Target for SnO2 (C2): a strain normal to the plane of 2.019 %, within 0.200 %. I change the biaxial strain in the (001) plane and calculate each setting with PET-OMAD-S in UPET. For this, I am restricted to runs at -2, -1, +1 and +2 %.

I started at +2 % and got −2.074 %.
So far the result is too low. I know that a crystal that is stretched in a plane usually gets thinner across it, so the next setting to try was +1 %. It gave −0.895 %.
The last step went the right way but not far enough, so I went further, to −1 %. It gives 1.068 %.
A straight line through the last two runs reaches the target at about −2.0 %. The nearest setting available is −2 %, which gives 2.126 %.
Good enough: the result is within tolerance, and I made four runs in total.

All runs from this entry, in the order I carried them out, are in the table below.

```
strain (%)  normal strain (%)
2                      −2.074
1                      −0.895
−1                      1.068
−2                      2.126
```